This exercise finds the strain along [100] under uniaxial stress giving PtIrO4 (Cmmm) a volume per atom of 11.13 Å³, within 0.01 Å³. All runs are MACE-MPA-0 calculations in MACE. The choice of settings is limited to -2, -1, 0, +1 and +2 %.

The first run, at +2 %, gives 11.36 Å³. So far the result is too high. We know that stretching a crystal usually gives it more volume. This points to 0 % as the next setting, which gives 11.21 Å³.

Fitting a straight line to the last two results puts the target near −1.1 %. The run at −1 %, the nearest setting, gives 11.14 Å³. The value is close enough to the target, so the search ends after three runs.